## A chosen lattice parameter c for KNbCu2Se4 (Ama2), reached by varying the pressure

We look for the pressure that brings the lattice parameter c of KNbCu2Se4 (Ama2) to 5.6802 Å (tolerance 0.0070 Å), calculating with PET-OMat-S in UPET. Calculations can be done at 0, 1, 2 and 4 GPa and at no other setting.

We start at 0 GPa and get 5.7195 Å. So far the result is too high. We know that pressure usually shortens the lattice parameters. That points to 1 GPa, which gives 5.6781 Å.

Good enough. The search is finished. An interpolation between the runs suggests that 5.6802 Å is hit exactly at about 0.95 GPa.